Share of Br replaced by Cl as a handle on the volume per atom of AgBr (zinc blende)

At which share of Br replaced by Cl does the volume per atom of AgBr (zinc blende) reach 28.9 Å³, to within 0.2 Å³? We answer this with r2SCAN+D3(BJ) calculations in the unnamed code. Keep in mind that runs can be done only at 0, 25, 75 and 100 %.

At 75 %, the first result is 27.1 Å³.

The value is below the target. Since one run gives no direction, we try 25 % next, which gives 28.9 Å³. That is within the tolerance, which ends the search after two runs.